At what pressure does the Fermi velocity of Li2GaAu (F-43m) come to 11.2 ×10⁵ m/s (within 0.1 ×10⁵ m/s)? To find out, we ran r2SCAN calculations in the unnamed plane-wave code. The available settings are 0, 5, 10 and 15 GPa, and no others can be run.

The first run, at 10 GPa, gives 11.5 ×10⁵ m/s. That is too high, and from one run we cannot tell which way to go, so the second run is at 5 GPa. It gives 11.2 ×10⁵ m/s. With that, the result is inside the tolerance and no further runs are needed.